## Finding the biaxial strain in the (0001) plane for a target in-plane stress in Al2AsP (P3m1)

This run series determines the biaxial strain in the (0001) plane at which the in-plane stress of Al2AsP (P3m1) reaches 1.590 GPa, within 0.400 GPa. Each run is an LDA calculation in the unnamed plane-wave code. Only the settings -2, -1, +1 and +2 % are available for runs.

A first calculation is made at +2 %. It returns 3.382 GPa.
The value so far is too high. Since more stretching needs more tensile stress, the next setting is taken from the side this points to. That setting is -1 %. It gives -1.851 GPa.
A linear estimate from the last two runs puts the target near +1.0 %. The closest setting that can be used is +1 %. It gives 1.745 GPa.
The result is close enough to the target. The search finishes after three runs.

The table that follows gives all runs in the sequence in which they were carried out.

```
strain (%),in-plane stress (GPa)
2,3.382
-1,-1.851
1,1.745
```